## Crystals of space group P-6m2 that contain phosphorus: locating a crystal with a prescribed Fermi velocity

To identify a crystal with a Fermi velocity of 4.5 ×10⁵ m/s (tolerance 0.1 ×10⁵ m/s) among 13 crystals of space group P-6m2 that contain phosphorus, PBE calculations were run in VASP for one candidate at a time.

The search was guided by the known mean atomic mass of each candidate, given in the table below.

| candidate | mean atomic mass (u) |
|---|---|
| Fe2AsP | 54.4 |
| SrSnP | 79.1 |
| LiInPCl | 47.0 |
| SrPbP | 108.6 |
| Cr2GeP | 51.9 |
| Mn2AsP | 53.9 |
| Cr2BiP | 86.0 |
| Cr2AsP | 52.5 |
| Fe2SbP | 66.1 |
| Cr2SbP | 64.2 |
| Mo2SbP | 86.2 |
| Fe2PI | 67.4 |
| Ni2PI | 68.8 |

For crystals of space group P-6m2 that contain phosphorus, previous results indicated that a higher mean atomic mass was mostly accompanied by a higher Fermi velocity. This trend was used to choose the next candidate.

Starting with Cr2SbP, we obtained 2.6 ×10⁵ m/s.

The value was below the target. A crystal with a higher mean atomic mass, Mo2SbP at 86.2 u, was calculated next and yielded 4.5 ×10⁵ m/s.

With this result, the crystal that was looked for had been found.